At which biaxial strain in the (0001) plane does the density of AlInP2 (R3m) reach 3.81 g/cm³, within 0.02 g/cm³? We answer this with PBE calculations in Quantum ESPRESSO. The calculations can be run at -4.5, -3, -1.5 and 0 % and at no other settings.

The search begins at −4.5 %, with a result of 3.84 g/cm³. The current result is too high, and stretching a crystal usually lowers its density. The search therefore moves to −1.5 % and obtains 3.67 g/cm³. The target lies between the results at −4.5 % and −1.5 %, so the next run is at −3 %. It gives 3.76 g/cm³. No setting reaches the target. −4.5 % and −3 % are neighbouring settings whose results bracket 3.81 g/cm³, but neither lies within the tolerance. The closer one is −4.5 %, with 3.84 g/cm³. A straight line between the two results reaches the target at about −3.9 %.

Below is the full list of runs described above, in chronological order.

| strain (%) | density (g/cm³) |
|---|---|
| −4.5 | 3.84 |
| −1.5 | 3.67 |
| −3 | 3.76 |